The aim is to find, among 12 sheets that contain titanium, one whose in-plane Young's modulus is 60.0 N/m to within 2.0 N/m. Each candidate is calculated in turn with PBEsol, using the unnamed code. We already have the mean nearest-neighbour distance for all candidates from earlier calculations. Here they are:

| candidate | mean nearest-neighbour distance (Å) |
|---|---|
| TiS3 | 2.248 |
| HfTiTe2SeS | 2.593 |
| TiW2Te3Se3 | 2.592 |
| HfTiSe4 | 2.571 |
| Ti2WTe3Se3 | 2.582 |
| MgTiO3 | 1.904 |
| TiGeO3 | 1.916 |
| ZrTiSnSe6 | 2.590 |
| ZrTiP2Cl2 | 2.463 |
| ZrTiS6 | 2.294 |
| TiSe2 | 2.532 |
| Ti3SeS5 | 2.404 |

In earlier results for sheets that contain titanium, the ones whose mean nearest-neighbour distance is larger mostly have an in-plane Young's modulus that is lower, so the mean nearest-neighbour distance is a useful guide here.

We start with ZrTiSnSe6, which gives an in-plane Young's modulus of 46.4 N/m. Below the target. ZrTiP2Cl2 has a smaller mean nearest-neighbour distance, 2.463 Å, and gives 60.4 N/m. This is the crystal we were looking for, so the search stops here.